Among 11 crystals that contain arsenic, which one reaches a density of 5.751 g/cm³, within 0.100 g/cm³? Candidates are calculated one by one with MACE-MPA-0 in MACE.

Each candidate's mean atomic mass is already available and listed here.

```json
[
  {"candidate": "LiCrAsBr", "structure": "P3m1", "mean atomic mass (u)": 53.44},
  {"candidate": "Nb2AsP", "structure": "Imm2", "mean atomic mass (u)": 72.93},
  {"candidate": "Al2GaAs3", "structure": "I-4m2", "mean atomic mass (u)": 58.08},
  {"candidate": "Li16Ta2As8O", "structure": "R-3", "mean atomic mass (u)": 40.31},
  {"candidate": "In3BiAsP", "structure": "Imm2", "mean atomic mass (u)": 109.89},
  {"candidate": "La3PbAs3S", "structure": "P-6m2", "mean atomic mass (u)": 110.09},
  {"candidate": "MgGeSbAs", "structure": "Ama2", "mean atomic mass (u)": 73.40},
  {"candidate": "BaMnAsP", "structure": "I4/mmm", "mean atomic mass (u)": 74.54},
  {"candidate": "Al4Sb2AsP", "structure": "R3m", "mean atomic mass (u)": 57.17},
  {"candidate": "Fe2SbAsO6", "structure": "R3m", "mean atomic mass (u)": 40.44},
  {"candidate": "FeAs", "structure": "NiAs type", "mean atomic mass (u)": 65.38}
]
```

Among crystals that contain arsenic, a higher mean atomic mass mostly goes with a higher density, at least in earlier results. That is a useful guide here. I began with Al2GaAs3 and got a density of 4.104 g/cm³. The value falls short, so the choice falls on BaMnAsP, which has a higher mean atomic mass of 74.54 u. It gives 5.675 g/cm³. It falls within the tolerance, so the crystal has been found.